Reaching a chosen volume per atom in Ga2In2Se3S (P3m1) by adjusting the biaxial strain in the (0001) plane

We determine the biaxial strain in the (0001) plane at which the volume per atom of Ga2In2Se3S (P3m1) reaches 27.25 Å³ within 0.08 Å³, using PET-OMat-S+D3(BJ) calculations in UPET. Within this study, simulations are restricted to 0, +1.5, +3 and +4.5 %.

We start at 0 % and obtain 26.23 Å³. Physical reasoning sets the next step: stretching a crystal usually gives it more volume. As the value is too low, the search continues at +3 % and obtains 27.29 Å³. The result agrees with the target of 27.25 Å³ within the tolerance, and the search is complete.